Calculations with HSE06 in the unnamed code serve to locate the share of Zn replaced by Hg at which ZnTe (zinc blende) reaches a band gap of 2.26 eV, within 0.09 eV. Before these calculations, all structures were relaxed with r2SCAN. Only the settings 0, 25, 50 and 75 % were available for the runs.

A first run is made at 25 % and gives 1.56 eV.

Since the value is below the target and a single run gives no direction, a second run follows at 75 %, giving 0.46 eV.

The last step went the wrong way, so the next run is at 0 %, on the other side. It gives 2.26 eV.

Here the target of 2.26 eV is met within the tolerance, after three runs in total.